Determination of the biaxial strain in the (0001) plane at which MgZnO2 (R3m) attains a prescribed density

This problem asks for the biaxial strain in the (0001) plane that brings the density of MgZnO2 (R3m) to 4.318 g/cm³, within 0.009 g/cm³. Each run is an LDA calculation in SIESTA. Calculations can be carried out only at the following settings: -1.2, 0, +1.2 and +2.4 %.

At 0 %, the first calculation yields 4.378 g/cm³. The current value is too high. It is known that stretching a crystal usually lowers its density, so the search continues with +2.4 %, which yields 4.257 g/cm³.

A linear estimate from the last two results places the target at about +1.2 %. The closest setting available, +1.2 %, gives 4.316 g/cm³. The result agrees with the target of 4.318 g/cm³ within the tolerance, so the search is complete after three runs.